A search of crystals of space group Pm-3n for a given shortest interatomic distance

Which of 16 crystals of space group Pm-3n reaches a shortest interatomic distance of 2.421 Å, within 0.030 Å? Candidates are calculated one after another with PBEsol in the unnamed plane-wave code.

Candidates and their mean atomic mass, known beforehand:

| candidate | mean atomic mass (u) |
|---|---|
| SrB3C3 | 22 |
| SrPd3O4 | 59 |
| NaCl3 | 32 |
| ZnO | 41 |
| Ge | 73 |
| Si | 28 |
| GaAs | 72 |
| Mo3Ir | 120 |
| V3Ga | 56 |
| Mo3Ge | 90 |
| SiC | 20 |
| V3Au | 87 |
| Cr3Ru | 64 |
| InP | 73 |
| Mo3Os | 120 |
| Nb3Ir | 118 |

For crystals of space group Pm-3n, earlier results link a higher mean atomic mass to a larger shortest interatomic distance in most cases. This trend guides which candidate comes next. SrPd3O4 is calculated first and gives 2.052 Å. To raise the value, Mo3Ge (mean atomic mass 90 u, so higher) is tried: 2.454 Å. Linear estimate: mean atomic mass near 87 u. The nearest remaining candidate, V3Au at 87 u, gives 2.404 Å. The target is met within the tolerance, and this crystal ends the search.